Search over pressure for AlGa2BAs4 (Pm): the density should come to 4.805 g/cm³ within 0.020 g/cm³. Calculations: PET-OMat-S, UPET. Only the settings 0, 1.5, 3 and 6 GPa are open for runs.

Initial setting 6 GPa gives 5.063 g/cm³.

Current value: too high. It is known that pressure raises the density. This points to 3 GPa as the next setting, and it gives 4.901 g/cm³.

The last two points put the target near 1.2 GPa on a straight line. Run at 1.5 GPa, the nearest available, gives 4.813 g/cm³.

This meets the target: 1.5 GPa, with 4.813 g/cm³.